Among 12 films that contain tin, we want one with a surface energy of 0.55 J/m², accepting a deviation of up to 0.02 J/m². The candidates are run one by one with MACE-MPA-0 in MACE 0.3.16. Previous calculations supply the mean nearest-neighbour distance of each candidate. They are summarised in the following table.

```
candidate        crystal structure    film  mean nearest-neighbour distance (Å)
Cu2PdSn(010)                P2_1/m   6.6 Å                                 2.64
SnP(11-20)                   P-3m1   8.3 Å                                 2.40
Cs2SnI6(111)                 Fm-3m   7.0 Å                                 3.19
CaSn(010)                     Cmcm  22.9 Å                                 3.13
Cd2Sn3O8(100)                 C2/m  10.6 Å                                 2.10
SnPb2Se3(100)               I4/mmm   6.4 Å                                 2.97
NiPdSn4(101)                P4/mmm   3.7 Å                                 2.70
NaSn2As2(11-20)               R-3m   6.1 Å                                 2.72
CdSnSe2(110)                P4/mmm   8.7 Å                                 2.85
SnAs(110)                rock salt  12.1 Å                                 2.78
CuAu3Sn4(100)                 C2/m   5.5 Å                                 2.72
IrSnO4(110)                 I4_1md   9.3 Å                                 1.99
```

Earlier results for films that contain tin show that those with a larger mean nearest-neighbour distance mostly have a lower surface energy. We use this to guide the choice of candidates.

1. The search begins with Cs2SnI6(111), with a surface energy of 0.04 J/m².
2. The result is below the target, which points to a crystal with a smaller mean nearest-neighbour distance. Next is Cu2PdSn(010) (2.64 Å), giving 0.82 J/m².
3. From a linear estimate through the last two points, the target corresponds to a mean nearest-neighbour distance near 2.83 Å. The closest candidate left is CdSnSe2(110), at 2.85 Å, which yields 0.20 J/m².
4. This falls short of the target. A candidate with a smaller mean nearest-neighbour distance is needed, and NiPdSn4(101), with a mean nearest-neighbour distance of 2.70 Å, gives 0.54 J/m².

With this value inside the tolerance, the search is complete and this crystal is the answer.